This memo tracks a search through 15 crystals that contain gallium for a volume per atom of 29.07 Å³, within 0.80 Å³. Each candidate is run separately with PET-MAD-S 1.6+D3(BJ) in UPET.

The table gives the mean atomic mass of each candidate, which is known in advance.

| candidate | structure | mean atomic mass (u) |
|---|---|---|
| Ga2CdS4 | spinel | 54.3 |
| AlGaIn2Sb4 | P-42m | 101.7 |
| Ga4AsP3 | Pm | 55.8 |
| Ga2InN3 | Cm | 49.4 |
| Al4GaInN6 | P1 | 31.4 |
| GaTlTeSe | R3m | 120.2 |
| ZnGa2S4 | I-4 | 47.6 |
| Ga6In6TeSe9S2 | P31m | 83.7 |
| Ga5InS6 | Cm | 54.6 |
| ZnAlGaS4 | I-4 | 41.5 |
| AgGaS2 | R-3m | 60.4 |
| Sc2GaB3N6 | Cm | 23.0 |
| AlGa2P3 | Imm2 | 43.2 |
| GaSb3Te2Se4 | Cm | 100.6 |
| Ga6Te4SeS | Cm | 86.6 |

Earlier results for crystals that contain gallium show that a higher mean atomic mass mostly goes with a larger volume per atom. We use that to guide the choice.

1. First up is Ga2InN3, with a volume per atom of 12.61 Å³.
2. We fell short, so the next pick has a higher mean atomic mass. That is GaTlTeSe, with 120.2 u, giving 30.23 Å³.
3. Above target, so on to AlGaIn2Sb4, where the mean atomic mass is lower (101.7 u). It gives 31.49 Å³.
4. The result for AlGaIn2Sb4 goes the opposite way from what the rule of thumb suggests. Clearly more than mean atomic mass is at play here. We keep going. Since the value is too high, we try Ga6Te4SeS, which has a lower mean atomic mass of 86.6 u. Result: 28.61 Å³.

So this is the one, and the search ends here.